Finding the pressure that gives HfTi7Si7Ge (Pm) a chosen mean nearest-neighbour distance

For HfTi7Si7Ge (Pm), we search for the pressure that gives a mean nearest-neighbour distance of 2.4747 Å within 0.0010 Å. The calculations use PBEsol in GPAW. The available settings are 0, 1.5, 3 and 4.5 GPa, and no others.

At 0 GPa, the first run yields 2.4921 Å. So far the result is too high, and pressure usually brings the atoms closer together. The search therefore continues with 3 GPa and obtains 2.4772 Å. The last step goes the right way but not far enough, so we continue to 4.5 GPa and obtain 2.4703 Å. The search ends without a match. Between 3 GPa and 4.5 GPa the results pass 2.4747 Å, but neither is close enough. The best of them is 3 GPa, which gives 2.4772 Å. Interpolating linearly between the two results gives roughly 3.5 GPa for the target.